Which pressure puts the lattice parameter c of CoNiSi4 (P4/mmm) at 5.2321 Å, allowing 0.0030 Å either way? Runs with LDA in CP2K provide the answer. The calculations could be run only at 0, 1.5, 3 and 6 GPa.

At 0 GPa, the first calculation yields 5.2817 Å. So far the value is too high. Physics tells us that pressure usually shortens the lattice parameters. That points the search toward 3 GPa. The run there gives 5.2546 Å.

A straight line through the last two runs reaches the target at about 5.5 GPa. The nearest available setting is 6 GPa, which gives 5.2306 Å. That is within the tolerance, so the search ends here.

The table that follows sums up the runs, from first to last.

| pressure (GPa) | c (Å) |
|---|---|
| 0 | 5.2817 |
| 3 | 5.2546 |
| 6 | 5.2306 |